### Search of crystals with the fcc structure for a wanted density of states near the Fermi level

Which of these 11 crystals with the fcc structure has a density of states near the Fermi level of 1.262 states/eV per atom, give or take 0.040 states/eV per atom? One candidate at a time, PBE+D3(BJ) calculations in VASP answer that.

Here is the volume per atom for each candidate, taken from earlier calculations:

| candidate | volume per atom (Å³) |
|---|---|
| Tl | 29.3 |
| Cu | 11.4 |
| Ca | 40.2 |
| Al | 15.8 |
| Ba | 60.6 |
| Cs | 110.7 |
| Rb | 85.7 |
| K | 69.0 |
| Cd | 21.4 |
| Ag | 16.9 |
| Sn | 26.8 |

Going by earlier results for crystals with the fcc structure, those with a larger volume per atom mostly have a higher density of states near the Fermi level. This guides which one to try.

The first candidate is Ba, and its density of states near the Fermi level comes out as 1.674 states/eV per atom.

With the last result too high, Tl follows (volume per atom 29.3 Å³, which is smaller), and it gives 0.601 states/eV per atom.

Drawing a straight line through the last two points, the target sits near a volume per atom of 48.6 Å³. The closest remaining candidate is Ca at 40.2 Å³, which gives 1.271 states/eV per atom.

It falls within the tolerance, so the crystal has been found.